### Finding the biaxial strain in the (001) plane that gives ZnCdCu4Sn2S8 (C2) a chosen density

The aim is to find the biaxial strain in the (001) plane at which ZnCdCu4Sn2S8 (C2) has a density of 4.678 g/cm³, to within 0.010 g/cm³. Each trial setting is calculated with PET-OMat-S using UPET 0.3.1. Runs are available at -2, -1, 0, +1 and +2 % and at no other settings.

Starting at -1 %, we get a result of 4.624 g/cm³. The value obtained so far is too low. Since stretching a crystal usually lowers its density, the next run uses -2 %, which gives 4.676 g/cm³. That is within the tolerance, and the search stops here, after two runs in total.